Finding the pressure at which NaF (rock salt) reaches a target minimum direct gap

For NaF (rock salt), the question was which pressure would bring the minimum direct gap to 8.142 eV, within 0.040 eV. Runs with r2SCAN in VASP were made to settle it. Calculations were limited to the settings 0, 3, 6 and 9 GPa.

The search started with a run at 0 GPa, which gave 7.366 eV. With the first run at the end of the available range and its result too low, every remaining candidate lay on one side. We took 3 GPa next and obtained 7.684 eV. According to a straight line through the two latest points, the target lay near 7.3 GPa. A run at 6 GPa, as close to this as possible, gave 7.936 eV. Treating the last two results as lying on a straight line gave an estimate of about 8.5 GPa, so the next run was made at 9 GPa, yielding 8.134 eV. With the result inside the tolerance around the target of 8.142 eV, the search finished after four runs.